Searching crystals that contain zinc for a target band gap

Which of 11 crystals that contain zinc has a band gap of 2.450 eV, within 0.100 eV? The band gap is calculated with HSE06@PBE in GPAW 26.7.0, one candidate at a time. Before these calculations, all structures had been relaxed with PBE.

Each candidate comes with a known mean atomic mass:

| candidate | mean atomic mass (u) |
|---|---|
| Zn5CdSeS5 (P3m1) | 57 |
| ZnSiAs2 (I-42d) | 61 |
| MgZnGe2O6 (R3) | 33 |
| ZnPb2Cl6 (I4/mmm) | 77 |
| ZnGa2S4 (Ama2) | 48 |
| CaZn3O4 (Amm2) | 38 |
| Mg2Zn2TeSeS2 (Pm) | 56 |
| MgZn5O6 (Cm) | 37 |
| Mg3ZnO4 (Imm2) | 25 |
| Mg2ZnCdO4 (P4mm) | 36 |
| Zn2Cd2HgSe5 (Cm) | 95 |

For crystals that contain zinc, earlier results show that the band gap is mostly smaller when the mean atomic mass is higher, so the next candidate is chosen with that in mind. First up is Zn2Cd2HgSe5, with a result of 1.076 eV. Too low, so the search moves to a lower mean atomic mass. ZnSiAs2, at 61 u, gives 1.635 eV. Since the value is too low, ZnGa2S4 follows, with its lower mean atomic mass of 48 u. The result is 2.437 eV. Its result matches the target of 2.450 eV within the tolerance, and the search stops after three runs.